Calculations with PBEsol, run in GPAW 26.7.0, are made one candidate at a time to find which of 14 films that contain nickel reaches a density of states near the Fermi level of 0.667 states/eV per atom, within 0.040 states/eV per atom.

For each candidate, the mean nearest-neighbour distance is already available from earlier calculations.

```
candidate       crystal structure                     film  mean nearest-neighbour distance (Å)
MnNi2Sb(110)              Heusler                    4.2 Å                                2.487
CoNi2(0001)                 P-3m1                    6.0 Å                                2.425
NiIrRu2(110)                    –   8 Å, Ni at the surface                                2.508
Ni2BiAs(11-20)              P-6m2                    3.8 Å                                2.362
Ni2SiGe(100)               Pmn2_1                   10.1 Å                                2.280
Ni3S2(0001)                   R32                    9.3 Å                                2.193
Ni2Cu3(100)                  C2/m                    7.2 Å                                2.421
NiSi2(111)               fluorite                    9.3 Å                                2.310
Fe3Co2Ni(100)                Cmmm                    7.6 Å                                2.402
Cr5Ni2(001)                     –  10 Å, Ni at the surface                                2.410
NiRu(110)                  P4/mmm                    5.4 Å                                2.505
NiPtSiGe(010)              Pmc2_1                   17.6 Å                                2.355
NiPtW(100)                   Imm2                    6.8 Å                                2.536
NiW2(100)                  I4/mmm                    8.0 Å                                2.555
```

For films that contain nickel, earlier results suggest that the mean nearest-neighbour distance and the density of states near the Fermi level tend to rise together. Candidates with a larger mean nearest-neighbour distance are therefore expected to have a higher density of states near the Fermi level. First in line is NiPtSiGe(010), with a calculated value of 0.435 states/eV per atom. The result lies below the target. The next candidate therefore has a larger mean nearest-neighbour distance: Ni2Cu3(100), at 2.421 Å, which gives 1.273 states/eV per atom. A linear estimate from the last two results places the target near a mean nearest-neighbour distance of 2.373 Å. The closest remaining candidate is Ni2BiAs(11-20) (2.362 Å), which yields 0.582 states/eV per atom. A linear estimate based on the last two results points to a mean nearest-neighbour distance of about 2.369 Å, and Fe3Co2Ni(100), the nearest remaining candidate at 2.402 Å, yields 0.943 states/eV per atom. No match was found. The expected mean nearest-neighbour distance lies between 2.362 Å and 2.402 Å, based on the results collected and on the rule that steered the search. None of the candidates not yet tried falls inside this interval. The one that came closest was Ni2BiAs(11-20), with 0.582 states/eV per atom.